Among 12 crystals of space group C2/m, which one has a mean nearest-neighbour distance of 2.08 Å (within 0.03 Å)? We compute candidates singly with PW91 in SIESTA.

The candidates and their known mean atomic masses:

<table>
<tr><th>candidate</th><th>mean atomic mass (u)</th></tr>
<tr><td>Cd6Se5S</td><td>92</td></tr>
<tr><td>Ta2Br</td><td>147</td></tr>
<tr><td>Cu3AuSn4</td><td>108</td></tr>
<tr><td>IrTe2</td><td>149</td></tr>
<tr><td>ScInO3</td><td>42</td></tr>
<tr><td>ZrTa5C6</td><td>89</td></tr>
<tr><td>Y4NbBi2SbO14</td><td>55</td></tr>
<tr><td>ZrHfNb4N6</td><td>60</td></tr>
<tr><td>Cd2SeS</td><td>84</td></tr>
<tr><td>Ba2LaSbO6</td><td>63</td></tr>
<tr><td>Cd2Au3</td><td>163</td></tr>
<tr><td>Sr3CdFe2O6</td><td>49</td></tr>
</table>

Among crystals of space group C2/m, a higher mean atomic mass mostly goes with a larger mean nearest-neighbour distance, according to earlier results. This guides our choice of candidates.

We start with Cd2SeS, which gives 2.70 Å.

We need a lower mean atomic mass and take Sr3CdFe2O6, with 49 u. It returns 2.14 Å.

Fitting a straight line to the last two results places the target at a mean atomic mass of about 45 u. ScInO3, at 42 u, is the closest of those left, and its result is 2.07 Å.

This meets the target 2.08 Å, so this crystal is the one we look for. The search ends after three runs.